For AlInAsP (Pm), we look for the thickness of a film with (010) faces that brings the band gap to 0.906 eV, allowing a tolerance of 0.030 eV. Each run is a calculation with PBEsol in VASP. It is worth stating the constraint explicitly: the only settings available for runs are 6.1, 10.2, 14.3 and 18.4 Å.

A first run at 10.2 Å yields 0.811 eV.

That is too low, and from one run we cannot tell which way to go. So we try 18.4 Å as well, which gives 0.907 eV. The result is close enough to the target of 0.906 eV, and no further runs are needed.